# Searching among crystals of space group R-3m for a crystal with a chosen maximum zone-centre phonon frequency without LO shift

Which of 11 crystals of space group R-3m reaches a maximum zone-centre phonon frequency without LO shift of 138.03 cm⁻¹, within 20.00 cm⁻¹? To answer this, the maximum zone-centre phonon frequency without LO shift is computed with optB88-vdW in SIESTA for one candidate at a time.

The table below lists the volume per atom of each candidate, as known from earlier calculations.

| candidate | volume per atom (Å³) |
|---|---|
| SnCN2 | 16.8 |
| AlCu2Ag | 14.2 |
| YGaN2 | 12.3 |
| ZnSnN2 | 11.8 |
| Ba2N | 33.2 |
| Ge2SeS | 22.4 |
| GaInN2 | 11.7 |
| GeBi2Te4 | 34.1 |
| ZnSiN2 | 8.9 |
| ScInN2 | 12.4 |
| AuO2 | 12.8 |

In earlier results for crystals of space group R-3m, crystals whose volume per atom is larger mostly have a maximum zone-centre phonon frequency without LO shift that is lower, which serves as a guide for the selection. Beginning with GaInN2, the workflow obtains a maximum zone-centre phonon frequency without LO shift of 526.55 cm⁻¹. This is too high, so the next candidate should have a larger volume per atom. The choice is SnCN2, whose volume per atom is 16.8 Å³, and it gives 1830.17 cm⁻¹. Against the rule of thumb, the result for SnCN2 lies further from the target than before, so the volume per atom does not account for everything. The search proceeds. Since the result lies above the target, a crystal with a larger volume per atom is taken next: GeBi2Te4, at 34.1 Å³, which gives 151.08 cm⁻¹. With this value the crystal meets the requirement, and no further candidates need to be calculated.